Among 15 crystals that contain germanium, one with a mean nearest-neighbour distance of 1.632 Å within 0.010 Å is sought. GFN1-xTB calculations in tblite, one candidate at a time.

Each candidate with its mean atomic mass, known beforehand:

```
candidate	structure	mean atomic mass (u)
Si2Ge7Sn	R3m	68
Ge3Sn	Cm	84
GeSn	P-3m1	96
Ge2Sn3	Cm	100
SiGe4Sn	C2	73
Si3Ge3Sn2	P3m1	67
Si4Ge3Sn	Fmm2	56
Ge5Sn3	P3m1	90
Si3Ge4Sn2C	Cm	62
GeC3	Imm2	27
SiGe	Pmm2	50
SiGe	Cm	50
Si4GeSn3	Pm	68
Si3Ge	P3	39
Si4Ge3Sn	P-43m	56
```

For crystals that contain germanium, earlier results link a higher mean atomic mass mostly to a larger mean nearest-neighbour distance. The choice of candidates follows this.

Si4GeSn3 first. Its mean nearest-neighbour distance comes out as 2.456 Å. The result is too high, which points to a lower mean atomic mass. The next candidate is therefore GeC3, with a mean atomic mass of 27 u, and it gives 1.635 Å. Match found after two runs: this crystal meets 1.632 Å within tolerance.